**The mean nearest-neighbour distance of NiCu (R-3m) and the thickness of a film with (11-20) faces that delivers it**

Calculations with PBEsol, run in VASP, are used to find the thickness of a film with (11-20) faces that brings the mean nearest-neighbour distance of NiCu (R-3m) to 2.3934 Å, allowing 0.0003 Å either way. The calculations can only be run at a fixed set of settings, however: 3.7, 4.9, 6.2 and 7.4 Å.

At 3.7 Å, the starting point, the result is 2.3676 Å.

The search began at an extreme setting, and the result came out too low. That leaves settings on one side only. Trying 4.9 Å next gives 2.3933 Å.

This falls within the tolerance of the target, and the search ends after two runs.